Calculations with SevenNet-0 in SevenNet are used, one candidate at a time, to find which of 9 crystals that contain sulfur has a density of 4.5 g/cm³ to within 0.2 g/cm³.

The following table gives the known mean atomic mass of every candidate.

| candidate | mean atomic mass (u) |
|---|---|
| NaAgS (Pnma) | 54.31 |
| Rb4Ni3Pd3S8 (C2) | 60.76 |
| Bi4TeSO4 (Cmmm) | 105.96 |
| Zn4TeSe2S (Pmm2) | 72.39 |
| Cd3HgS4 (Cm) | 83.26 |
| SnPb3S4 (Cmmm) | 108.57 |
| Mg4Zn4Se3S5 (R3m) | 47.25 |
| Li2CS3 (C2/m) | 20.35 |
| Pb2SeS (Pmm2) | 131.36 |

For crystals that contain sulfur, earlier results indicate that a higher mean atomic mass usually comes with a higher density. The search uses this as a guide.

For SnPb3S4, the first candidate, the density comes out as 6.8 g/cm³. Since the value is too high, a crystal with a lower mean atomic mass is chosen next. This is Zn4TeSe2S, with 72.39 u, and it gives 5.0 g/cm³. Linear estimation from the last two results gives a mean atomic mass of about 62.34 u. Of the remaining crystals, Rb4Ni3Pd3S8, at 60.76 u, lies nearest, and it yields 4.1 g/cm³. Taken together, the three runs narrow the expected mean atomic mass of the wanted crystal to the range between 60.76 u and 72.39 u, with 4.5 g/cm³ as the aim. None of the candidates not yet tried lies in that range, so the search stops here. The closest value obtained was 4.1 g/cm³, for Rb4Ni3Pd3S8.